## Target band gap of AlAgTe2 (I-42d): scan over share of Te replaced by Se

Calculations with DSH in VASP 6.6.1 were used to find the share of Te replaced by Se giving AlAgTe2 (I-42d) a band gap of 2.34 eV, within 0.03 eV. Before these calculations, the structures had been relaxed with r2SCAN. Only the settings 0, 50, 75 and 100 % were available for the runs.

The run at 50 % came first and gave 2.45 eV. The result exceeded the target, but a single run gave no direction. A second run at 100 % gave 2.88 eV. The wrong way: a run on the other side, at 0 %, gave 2.33 eV. The value lay within the tolerance, which ended the search. Interpolation between the runs put the exact value of 2.34 eV at about 4.2 %.